For ScAlInN3 (Imm2), the strain along [001] under uniaxial stress that brings the mean nearest-neighbour distance to 2.134 Å within 0.001 Å was sought through calculations with PBE in CP2K 2026.2. The settings available for the runs are limited to -1.5, -1, -0.5 and 0 %.

Initially, a value of 2.141 Å was obtained at 0 %. The result up to this point was too high. This, together with the fact that stretching a crystal usually moves its atoms apart, led to −0.5 % being calculated next, and 2.137 Å was obtained. A linear estimate from the last two runs places the target near −0.88 %. The run was made at −1 %, the closest setting available, and gave 2.134 Å. The target of 2.134 Å was thus met within the tolerance, and no further runs were made.

A complete list of the runs, arranged in order of execution, is given in the following table.

\begin{tabular}{lr}
\hline
strain (\%) & mean nearest-neighbour distance (Å) \\
\hline
0 & 2.141 \\
-0.5 & 2.137 \\
-1 & 2.134 \\
\hline
\end{tabular}